Among 8 crystals that contain potassium, you look for a band gap of 1.6 eV, with a tolerance of 0.2 eV. The calculations run one by one in VASP 6.6.1 with TPSS. A separate r2SCAN relaxation fixed the crystal structures before this step.

Here is the known mean atomic mass of each candidate.

| candidate | mean atomic mass (u) |
|---|---|
| KScZr2O6 (Amm2) | 36.25 |
| KYHf2O6 (P4/mmm) | 58.10 |
| K2CaMgF6 (Fm-3m) | 25.66 |
| KLaZr2O6 (I-42m) | 45.64 |
| K2PdBr4 (P4/mmm) | 72.03 |
| K2BaMgP2O8 (P-3m1) | 30.70 |
| K2Zn6O7 (P4_2/mnm) | 38.83 |
| KYZr2O6 (P4/mmm) | 40.64 |

The choice follows a trend from earlier results for crystals that contain potassium. Where the mean atomic mass is higher, the band gap is mostly smaller.

K2CaMgF6 comes first, with a band gap of 7.2 eV.

That is too high, so the next candidate has a higher mean atomic mass: KYHf2O6, with 58.10 u. It gives 3.2 eV.

A straight line through the last two results puts the target at a mean atomic mass of about 71.08 u. Of the candidates left, K2PdBr4 comes nearest with 72.03 u, and it gives 1.3 eV.

The search ends here without a match. The results so far and the rule that guides the search place the mean atomic mass of the wanted crystal between 58.10 u and 72.03 u, but none of the untried candidates lies in that range. The closest result is that of K2PdBr4, at 1.3 eV.